Which of 12 crystals of space group F-43m has a density of states near the Fermi level of 0.515 states/eV per atom, to within 0.020 states/eV per atom? I answer it with revTPSS in VASP, one candidate after another. The geometries are those relaxed with PBEsol, a separate step with another method.

For each candidate, the mean atomic mass is already known. The table gives it.

```
candidate  mean atomic mass (u)
AgAu2Sn                     155
Cu2AgSn                      88
MnInNiAu                    106
CaLiAlHg                     69
BaGaCuH6                     31
CaLiAlAg                     45
MnInNiIr                    105
MnInNiPt                    106
MnNiPdGe                     73
BaInCuH6                     36
Fe2NiSi                      50
BaAlCuH6                     26
```

The choice follows a trend from earlier results for crystals of space group F-43m: a higher mean atomic mass mostly comes with a higher density of states near the Fermi level. My first calculation is for CaLiAlHg and gives 0.190 states/eV per atom. The value is too low. Next is MnInNiAu, with a higher mean atomic mass of 106 u, and it gives 0.527 states/eV per atom. This meets the target 0.515 states/eV per atom within the tolerance, and the search ends with this crystal.